### Searching crystals that contain nitrogen for one with the wanted minimum direct gap

Here is how I searched 9 crystals that contain nitrogen for a minimum direct gap of 0.761 eV, to within 0.100 eV. Each candidate was calculated separately with r2SCAN+D3(BJ) in GPAW 26.7.0. Earlier calculations give the volume per atom for each candidate, as follows:

| candidate | volume per atom (Å³) |
|---|---|
| AlB3N4 (P-6m2) | 10.6 |
| Ga3InN4 (P3m1) | 12.5 |
| CaMg2PN (P4/mmm) | 16.3 |
| B2PN (P-6m2) | 13.2 |
| CaMg2SbN (P4/mmm) | 18.3 |
| AlBN2 (Pmm2) | 11.6 |
| Ga3AlN4 (P-43m) | 11.3 |
| CaMg2AsN (P4/mmm) | 16.8 |
| Ge3N4 (P6_3/m) | 12.3 |

The choice was guided by earlier results on crystals that contain nitrogen: those with a larger volume per atom mostly have a smaller minimum direct gap.

The first crystal I calculated was Ge3N4, which gave 2.701 eV. The result exceeded the target, and a candidate with a larger volume per atom was chosen, CaMg2AsN at 16.8 Å³. This gave 0.509 eV. A linear estimate from the two latest results gives a volume per atom near 16.3 Å³. I picked CaMg2PN, whose volume per atom of 16.3 Å³ is closest, and found 0.750 eV. That makes this the crystal I was after, matching 0.761 eV closely enough.